Which pressure gives NiAuSi4 (P4/mmm) a volume per atom of 15.388 Å³, within 0.040 Å³? To find out, we calculate the volume per atom with PET-OMat-S in UPET at several settings. The choice is restricted to 0, 1.5, 3, 4.5 and 6 GPa, since these are the only settings at which a run can be made.

Starting at 0 GPa, we find 16.016 Å³. So far the value is too high. Physics gives a clear hint here: pressure lowers the volume per atom. Following that hint, we move to 1.5 GPa and obtain 15.808 Å³. A straight line through the last two runs reaches the target at about 4.5 GPa. The nearest setting available is 4.5 GPa, which gives 15.405 Å³. This is within the tolerance, and the search ends here after three runs.